Among 16 films with (11-20) faces, one with an ionisation energy of 4.92 eV is wanted. Results within 0.10 eV count as a match. The ionisation energy comes from HSE06@PBE calculations in GPAW 26.7.0, done for one candidate after another. The atomic positions and cells were relaxed with r2SCAN beforehand.

Earlier calculations provide the band gap of all candidates. These values are listed below.

| candidate | crystal structure | film | band gap (eV) |
|---|---|---|---|
| GeSnTeSe(11-20) | R3m | 4.2 Å | 1.38 |
| MgGeN2(11-20) | R3m | 9.6 Å | 1.93 |
| NaTaN2(11-20) | R-3m | 4.7 Å | 1.73 |
| KBiS2(11-20) | R-3m | 8.3 Å | 2.72 |
| AlGaAsP(11-20) | P3m1 | 3.9 Å | 2.70 |
| Al2O3(11-20) | R3m | 6.0 Å | 5.85 |
| MgHgSe2(11-20) | R3m | 6.4 Å | 2.23 |
| MgPbTeSe(11-20) | R3m | 6.4 Å | 1.27 |
| MgCdTe2(11-20) | P3m1 | 6.9 Å | 2.86 |
| GaAlP2(11-20) | P3m1 | 5.8 Å | 1.92 |
| GaAlAs2(11-20) | R3m | 12.2 Å | 1.60 |
| CdHClO(11-20) | P6_3mc | 3.7 Å | 5.05 |
| HgPbS2(11-20) | R3m | 6.1 Å | 2.12 |
| NaSbO3(11-20) | R-3 | 8.0 Å | 3.71 |
| MgBeHgS3(11-20) | P3m1 | 7.7 Å | 2.90 |
| MgCdS2(11-20) | R-3m | 7.6 Å | 1.85 |

Earlier results for films with (11-20) faces show a trend. Those with a larger band gap mostly have a higher ionisation energy. We use this to guide the choice.

The first crystal to be calculated is CdHClO(11-20). It gives 8.76 eV.

The last result is above the target. So I looked for a smaller band gap. MgPbTeSe(11-20) has a band gap of 1.27 eV and gives 4.96 eV.

This crystal meets the target. No further candidates need to be checked.